Finding the pressure that gives SiO2 (P6_222) a chosen volume per atom

This section looks for the pressure at which SiO2 (P6_222) has a volume per atom of 13.6 Å³. A deviation of 0.1 Å³ is allowed. The calculations use PBE+D3(BJ) in VASP. Results can be computed for 0, 2.5, 5 and 10 GPa, but not for any other setting.

The first run, at 0 GPa, gives 13.8 Å³.

So far the result is too high. Since pressure lowers the volume per atom, the next setting should be 2.5 GPa. The run with 2.5 GPa gives 13.6 Å³. The result matches 13.6 Å³ within the tolerance. So the search stops after two runs.